### Selecting from crystals of three elements by their band gaps

Which of 12 crystals of three elements has a band gap of 1.76 eV, within 0.10 eV? To find out, the band gap is calculated with HSE06 in the unnamed code for one candidate at a time. Already available for all candidates is the mean atomic mass, listed in the following table.

<table>
<tr><th>candidate</th><th>mean atomic mass (u)</th></tr>
<tr><td>GaAlN2 (R3m)</td><td>31</td></tr>
<tr><td>CsCaF3 (cubic perovskite)</td><td>46</td></tr>
<tr><td>GaAlAs2 (R3m)</td><td>62</td></tr>
<tr><td>Pb2TeSe (R-3m)</td><td>155</td></tr>
<tr><td>GaInP2 (P-4m2)</td><td>62</td></tr>
<tr><td>K2PdCl4 (P4/mmm)</td><td>47</td></tr>
<tr><td>GaBAs2 (I-42d)</td><td>58</td></tr>
<tr><td>Zn2SeS (P-4m2)</td><td>60</td></tr>
<tr><td>Al2GaP3 (Imm2)</td><td>36</td></tr>
<tr><td>CdHgS2 (P-4m2)</td><td>94</td></tr>
<tr><td>Cs2SnI6 (Fm-3m)</td><td>127</td></tr>
<tr><td>Tl3AsS4 (Pnma)</td><td>102</td></tr>
</table>

Among crystals of three elements, a higher mean atomic mass has mostly gone together with a smaller band gap in earlier results, and the search makes use of this.

The search starts with GaAlN2. Its band gap is 4.02 eV. With the last value too high, GaAlAs2 is taken next, as its mean atomic mass (62 u) is higher. The calculation yields 1.68 eV. Since this falls within the tolerance, the search is complete and this crystal is the answer.